At which biaxial strain in the (001) plane does the strain normal to the plane of CsCdCl3 (cubic perovskite) reach 1.2 %, within 0.2 %? This was determined by SevenNet-l3i5+D3(BJ) calculations in SevenNet 0.13.0. Results can be obtained at -3, -1.5, +1.5 and +3 %, but not at intermediate or further settings.

At −3 %, the initial calculation yields 2.3 %.

So far the value is too high. It is known that a crystal that is stretched in a plane usually gets thinner across it. The search therefore continues with −1.5 %, and the result is 1.1 %.

The tolerance is satisfied with this run, which concludes the search after two runs.